# Crystals that contain oxygen screened for a wanted band gap

Among 11 crystals that contain oxygen, we looked for a band gap of 6.68 eV, within 0.20 eV. The band gap was computed with HSE06 in VASP for one candidate at a time. We took the structures from earlier relaxations with r2SCAN.

The table lists the mean atomic mass of each candidate, which was already known.

```json
[
  {"candidate": "ZrHfTiGeO8", "structure": "P222", "mean atomic mass (u)": 43.18},
  {"candidate": "Ca2ZnO3", "structure": "P-3m1", "mean atomic mass (u)": 32.26},
  {"candidate": "Li4TaNb3O12", "structure": "R3", "mean atomic mass (u)": 33.97},
  {"candidate": "SrAl2SnO6", "structure": "R32", "mean atomic mass (u)": 35.63},
  {"candidate": "NaBO2", "structure": "I-42d", "mean atomic mass (u)": 16.45},
  {"candidate": "LiAlO2", "structure": "R-3m", "mean atomic mass (u)": 16.48},
  {"candidate": "HfMoAs2O2", "structure": "C2/m", "mean atomic mass (u)": 76.05},
  {"candidate": "ScGaO3", "structure": "C2/m", "mean atomic mass (u)": 32.54},
  {"candidate": "ScAlO3", "structure": "R3c", "mean atomic mass (u)": 23.99},
  {"candidate": "Hf3TiO8", "structure": "P-43m", "mean atomic mass (u)": 59.28},
  {"candidate": "Ge3Se4O2", "structure": "P1", "mean atomic mass (u)": 62.86}
]
```

The choice of candidates followed a trend from earlier results for crystals that contain oxygen. In these, the band gap mostly falls as the mean atomic mass rises.

The first candidate is HfMoAs2O2. Its band gap is 0.00 eV.

To raise the result, we chose Ca2ZnO3, whose mean atomic mass is lower (32.26 u). This gives 4.77 eV.

The result falls short of the target. NaBO2, with its lower mean atomic mass of 16.45 u, gives 8.20 eV.

A straight line through the last two results puts the target at a mean atomic mass of about 23.46 u. Of the remaining candidates, ScAlO3 comes nearest (23.99 u). It gives 6.68 eV.

Its value matches 6.68 eV within the tolerance, so this crystal is the one we looked for.